Locating the biaxial strain in the (001) plane that yields the required minimum direct gap in GeO2 (rutile)

At which biaxial strain in the (001) plane does the minimum direct gap of GeO2 (rutile) come to 2.82 eV, within 0.02 eV? Calculations with HSE06@PBE, run in GPAW, are used to find out. The crystal structures were relaxed beforehand with PBE. Runs can be carried out at -2, -1, 0, +1 and +2 %, and nowhere in between.

The initial calculation, at +1 %, returns 2.88 eV. This lies above the target. To establish the direction, a second run is carried out at −1 %, which gives 3.06 eV.

A straight line through the last two runs reaches the target at about +1.7 %. The nearest available setting is +2 %, which gives 2.82 eV. This lies within the tolerance, so the search ends here.